Choosing the biaxial strain in the (0001) plane that gives GaIn3Se2S2 (P3m1) a wanted mean nearest-neighbour distance

We look for the biaxial strain in the (0001) plane at which GaIn3Se2S2 (P3m1) has a mean nearest-neighbour distance of 2.5159 Å. A deviation of up to 0.0020 Å is accepted. The calculations use r2SCAN+rVV10 in VASP 6.6.1. The available settings are limited to -3, -2, -1 and 0 %.

The first setting tried is 0 %. The calculation gives 2.5396 Å. The last value was too high. It is known that stretching a crystal usually moves its atoms apart. We therefore try -1 %. With this setting the result is 2.5300 Å.

A linear estimate from the last two runs puts the target near -2.5 %. The closest setting that can be used is -2 %. The run there gives 2.5210 Å. By a linear estimate, the target lies at about -2.6 %. We take the nearest available setting, -3 %. The result is 2.5119 Å. The settings -3 % and -2 % are neighbours. The target of 2.5159 Å lies between their results. Neither result is within the tolerance. The closer one comes from -3 %, with 2.5119 Å. A straight line between the two results reaches the target at about -2.6 %.

The table below gives each run in turn. The sequence matches the order of the work.

| strain (%) | mean nearest-neighbour distance (Å) |
|---|---|
| 0 | 2.5396 |
| -1 | 2.5300 |
| -2 | 2.5210 |
| -3 | 2.5119 |